Calculations with PET-OMat-S, performed in UPET 0.3.1, are used to find the strain along [001] under uniaxial stress at which TiTaO4 (Cmmm) has a density of 7.03 g/cm³, allowing a deviation of 0.01 g/cm³. Calculations are available only at the settings -1.2, 0, +1.2 and +2.4 %.

The search begins at +2.4 %, where the result is 7.01 g/cm³. The value so far is too low. Since stretching a crystal usually lowers its density, the next run used 0 %, which gave 7.07 g/cm³. A straight line through the last two runs reaches the target at about +1.6 %. The nearest available setting is +1.2 %, which gives 7.04 g/cm³. Since this value is within the tolerance of the target value, no further runs are needed.